## Setting the density of Sc2TiInO6 (R3) by adjustment of pressure

The objective is a density of 4.98 g/cm³ for Sc2TiInO6 (R3), to within 0.01 g/cm³, by adjusting the pressure. Each run is a PET-OMat-S calculation in UPET. Calculations are available only at the following settings: 0, 2, 4 and 6 GPa.

The first run, at 0 GPa, gives 4.82 g/cm³. With the result too low, the next setting is chosen on the side indicated by physics: pressure raises the density. The run at 4 GPa returns 4.93 g/cm³. The linear estimate based on the last two runs is approximately 5.8 GPa. The closest setting that can be used is 6 GPa, and it yields 4.98 g/cm³. This satisfies the tolerance, and the search is concluded.